## Searching crystals of three elements for a chosen elastic constant C12

To find which of 10 crystals of three elements reached an elastic constant C12 of 23 GPa, within 4 GPa, candidates were calculated singly with PBE in VASP. Below are the candidates together with their volume per atom, as found in earlier calculations.

```
candidate                  volume per atom (Å³)
HgCdTe2 (R3m)                              36.6
LiPd2Sb (Heusler)                          16.1
Al2TlP3 (I-4m2)                            23.0
TiBiO3 (cubic perovskite)                  12.5
Hf2SN2 (P6_3/mmc)                          14.3
Li6MnCl8 (Fm-3m)                           18.5
YSc4N5 (I4/m)                              12.2
MgHgTe2 (P6_3mc)                           35.6
Al4PN3 (P-43m)                             12.8
YIn2N3 (P-3m1)                             13.6
```

Previous calculations on crystals of three elements had shown a tendency for the elastic constant C12 to be lower when the volume per atom was larger. That tendency guided which candidate came next.

Hf2SN2 was calculated first. Its elastic constant C12 came to 158 GPa. That was too high, so the next candidate had a larger volume per atom: HgCdTe2, with 36.6 Å³. It gave 26 GPa. That was close enough to 23 GPa, so this crystal was the one the search had been looking for. It took two runs.